### MoS2 (P6_3/mmc) and biaxial strain in the (0001) plane: a step-by-step search for a wanted mean nearest-neighbour distance

This search asks which biaxial strain in the (0001) plane gives MoS2 (P6_3/mmc) a mean nearest-neighbour distance of 2.3812 Å, with a tolerance of 0.0010 Å. The answer comes from a series of calculations with LDA in SIESTA 5.4.2. Only -1, 0, +1 and +2 % are available as settings for the runs, and any answer must be chosen from among them.

A first run at 0 % gives us 2.3876 Å.

With a value that is too high, we can use what physics tells us to pick the next setting. In this case stretching a crystal usually moves its atoms apart, which points toward -1 %, and that setting gives 2.3815 Å. The result lies within the tolerance, which means the search is finished. Reaching 2.3812 Å took two runs.